To find the pressure at which the Drude plasma energy of Pd (fcc) comes to 7.645 eV within 0.010 eV, we ran PBEsol calculations in VASP 6.6.1. Calculations could be set up at 0, 2.5, 5 and 7.5 GPa and at no other settings.

A first run was made at 0 GPa and gave 7.464 eV. After the first run at the end of the range gave too low a value, the only settings left were on one side of it. We ran 2.5 GPa next. The result was 7.559 eV. A linear estimate from the last two runs gave about 4.8 GPa. At 5 GPa, the nearest available setting, the result was 7.649 eV. With that, the target was met and the search was closed.

Below, the runs described so far are listed in the order they were carried out.

```
pressure (GPa),Drude plasma energy (eV)
0,7.464
2.5,7.559
5,7.649
```